Sought is the one among 10 crystals of space group P3m1 whose band gap equals 2.7 eV within 0.1 eV. Each candidate is calculated in turn with r2SCANh using VASP 6.6.1. With r2SCAN, the crystal structures had been relaxed prior to the calculations reported here. Already available for all candidates is the mean atomic mass, listed here.

| candidate | mean atomic mass (u) |
|---|---|
| Zn2SeS | 60.45 |
| AlGa4InN6 | 42.06 |
| Zn2Cd2TeS3 | 72.42 |
| AlGa4InAs6 | 72.52 |
| GaAlN2 | 31.18 |
| Mg2SeS | 39.91 |
| GaBN2 | 27.14 |
| AlGa4InSb6 | 95.94 |
| AlGa4InP6 | 50.54 |
| Zn2HgTe2Se | 110.92 |

Guiding the choice is a trend seen in earlier results for crystals of space group P3m1: a higher mean atomic mass mostly goes with a smaller band gap.

A first calculation, for Mg2SeS, yields a band gap of 4.1 eV. Too high. Moving to a higher mean atomic mass, the next choice is Zn2SeS (60.45 u), which yields 2.7 eV. Since the result falls within the tolerance of the target, this crystal is the answer and the search ends.